# Share of C replaced by N needed to reach a target density in NbC (rock salt)

Using PBE in SIESTA, we determine at which share of C replaced by N the density of NbC (rock salt) comes to 7.654 g/cm³, within 0.020 g/cm³. The data set covers the settings 0, 25, 50, 75 and 100 % and no others.

At 75 %, the starting point, the result is 8.019 g/cm³. Too high so far. A second point is needed to see the direction, and the run at 100 % gives 8.141 g/cm³. From the last two runs, a linear estimate places the target at roughly 0 %. The next run is at 0 %, the closest available setting, and yields 7.667 g/cm³. Since this lies within the tolerance, the search is finished.